## Density of TlCu2Se2 (I4/mmm) as a function of biaxial strain in the (100) plane

The aim here is to find the biaxial strain in the (100) plane at which TlCu2Se2 (I4/mmm) has a density of 7.884 g/cm³, within 0.020 g/cm³. The density was calculated with PET-MAD-S 1.6 in UPET 0.3.1. Only the settings -2.4, -1.2, 0, +1.2 and +2.4 % are accessible in these calculations.

The first run, at 0 %, gives 7.655 g/cm³. At this point the value is too low. It is known that stretching a crystal usually lowers its density. Following this, we chose -2.4 %, which gives 7.873 g/cm³. With this, the target of 7.884 g/cm³ is met within the tolerance, and the search is finished after two runs.